We look for the thickness of a film with (110) faces that gives TiO2 (I4_1/amd) a surface energy of 1.568 J/m², within 0.010 J/m². Each run is an r2SCAN+rVV10 calculation in the unnamed plane-wave code. Runs were possible at a fixed set of settings only. These were 4, 6.7, 9.3 and 12 Å.

A first calculation at 4 Å gives 1.882 J/m². The search began at an extreme setting. The result came out too high. Only settings on one side can bring it down, so 6.7 Å is next. The new value is 1.682 J/m².

This is closer, but not there yet. We push on to 9.3 Å and get 1.597 J/m². The change helped but fell short. A run further along, at 12 Å, gives 1.565 J/m². The target is reached, and the search ends after four runs.